The task is to determine the strain along [001] under uniaxial stress that brings the minimum direct gap of SiGeO4 (C2) to 5.061 eV ± 0.005 eV, by calculations with r2SCAN in VASP. Results can be obtained at 0, +1.5, +3 and +4.5 %, but not at intermediate settings.

Starting at 0 %, the calculation returns 5.048 eV. A value too low at the extreme setting leaves settings on one side only. Of these, +1.5 % comes next. Its result is 5.061 eV. With the target at 5.061 eV, the result falls within the tolerance. The search therefore stops.